## Finding the share of N replaced by As at which GaN (wurtzite) reaches a target shear modulus

The aim is the share of N replaced by As that brings the shear modulus of GaN (wurtzite) to 106.4 GPa, within 3.0 GPa. Calculations with PBEsol in VASP answer this. The accessible settings are limited to 0, 16.7, 66.7, 83.3 and 100 %.

Starting at 100 %, the result is 42.5 GPa. With the first run at an end of the range and its value too low, the remaining candidates all lie on one side. 66.7 % comes next and yields 55.0 GPa. Continuing in the same direction to 16.7 % gives 86.9 GPa, as the last step was not large enough.

The result moved toward the target without reaching it, so we continue to 0 %, which gives 108.1 GPa. The target of 106.4 GPa is thus met within tolerance, after four runs. An interpolation between the runs puts exactly 106.4 GPa at about 1.3 %.